Finding the biaxial strain in the (11-20) plane that gives GaAlSb2 (P3m1) a target maximum zone-centre phonon frequency without LO shift

Calculations with PET-OMat-S in UPET are used to find out at which biaxial strain in the (11-20) plane the maximum zone-centre phonon frequency without LO shift of GaAlSb2 (P3m1) equals 303.32 cm⁻¹, to within 1.00 cm⁻¹. Only the settings -4.5, -3, -1.5 and 0 % can be computed.

At −1.5 %, the first calculation gives 313.45 cm⁻¹.

This is above the target, and a single run does not show which way to move, so a second run is made at 0 %. It gives 302.67 cm⁻¹.

The search is complete after two runs, because this value is within the tolerance.